A search among sulfur-doped crystals that contain nitrogen for a prescribed substitution energy

Among 13 sulfur-doped crystals that contain nitrogen, we seek one with a substitution energy of 1.09 eV to within 0.20 eV, calculating the substitution energy with PBE in Quantum ESPRESSO for one candidate at a time. For each candidate, the distance to the site's neighbours is already available from earlier calculations and is reported below.

```
candidate,crystal structure,defect,mean distance to neighbours (Å)
TaW2N3,P-6m2,"S-doped, cell of 24 atoms",2.363
Hf3TiC2N2,P4mm,"S-doped, cell of 32 atoms",2.476
YScGaN3,P3m1,"S-doped, −3% biaxial strain in the (0001) plane, cell of 24 atoms",2.444
Ta6CN2,P-31m,"S-doped, cell of 27 atoms",2.333
Ti4CN3,P4/mmm,"S-doped, cell of 32 atoms",2.343
Ta2NbN3,P-6m2,"S-doped, cell of 24 atoms",2.349
HfN,rock salt,"S-doped, cell of 32 atoms",2.467
Si3Ge3N8,P-6,"S-doped, cell of 28 atoms",2.151
MoN,P6_3mc,"S-doped, cell of 32 atoms",2.369
Ti2NbN3,P-3m1,"S-doped, cell of 24 atoms",2.375
Al2PN,R-3m,"S-doped, cell of 28 atoms",2.459
ScAl2N3,P-3m1,"S-doped, cell of 36 atoms",2.357
Ca2NCl,P-3m1,"S-doped, cell of 36 atoms",2.689
```

Earlier results for sulfur-doped crystals that contain nitrogen indicate that those with a larger distance to the site's neighbours mostly have a lower substitution energy, and this trend guides the choice of candidates.

The initial calculation, for S-doped YScGaN3, returns a substitution energy of 1.46 eV. The result is above the target, so S-doped Hf3TiC2N2, with a larger distance to the site's neighbours of 2.476 Å, is calculated next and gives 1.12 eV. This crystal thus satisfies the target, and the search ends after two runs in total.